### Target density for TaW3Si7Ge (Cm): search over strain along [010] under uniaxial stress

At which strain along [010] under uniaxial stress does the density of TaW3Si7Ge (Cm) come to 9.82 g/cm³, within 0.02 g/cm³? Calculations with PET-OMAD-S in UPET are used to answer this. Runs can be performed at 0, +1.5, +3 and +4.5 %, and at no other setting.

The first run, at 0 %, gives 10.04 g/cm³.

It is known that stretching a crystal usually lowers its density. As the value was too high, the search moved to +1.5 %, and the result was 9.96 g/cm³.

Linear estimation from the last two runs places the target near +4.1 %. The closest available setting, +4.5 %, gives 9.79 g/cm³.

With the target between the results at +1.5 % and +4.5 %, +3 % is chosen next. The result is 9.88 g/cm³.

The search ends without a match. The settings +3 % and +4.5 % are adjacent, and their results bracket the target of 9.82 g/cm³, yet both fall outside the tolerance. The closest result, 9.79 g/cm³, belongs to +4.5 %. A straight line between the two results meets the target at approximately +4.0 %.